Aim: find the biaxial strain in its plane at which In4TeS3 (single layer) has a band gap of 1.727 eV, within 0.009 eV, using PW91 in GPAW. Before these calculations, the crystal structures had been relaxed with PBE. Settings are limited to 0, +1, +2 and +3 %.

First run at 0 %: 1.753 eV.

Because the first run already sits at the end of the available range and its result is too high, the search continues on the one remaining side with +2 %, which yields 1.660 eV.

Drawing a straight line through the last two results puts the target near +0.6 %. The closest available setting is +1 %, which gives 1.708 eV.

No setting meets the target 1.727 eV. The neighbouring settings 0 % and +1 % bracket it without either result falling within tolerance, and +1 % comes closest with 1.708 eV. Linear interpolation between them puts the target near +0.6 %.